At which strain along [001] under uniaxial stress does the minimum direct gap of SiO2 (rutile) reach 4.590 eV, within 0.040 eV? Calculations with WC in GPAW answer this. All structures were first relaxed with PBE. The values were then calculated on these structures. The possible settings are -3, -1.5, 0, +1.5 and +3 %. Values between them were not calculated.

The first run is made at 0 %. The result is 4.771 eV.
This exceeds the target. A second run is needed to find the direction. At -3 %, the value is 5.159 eV.
By a linear estimate, the target lies at about +1.4 %. The run is made at +1.5 %, the nearest possible setting. It yields 4.577 eV.
The result lies within the tolerance. No further runs were needed.

Each run described above is listed below. The rows follow the order of the runs.

```
strain (%)  minimum direct gap (eV)
0                             4.771
-3                            5.159
1.5                           4.577
```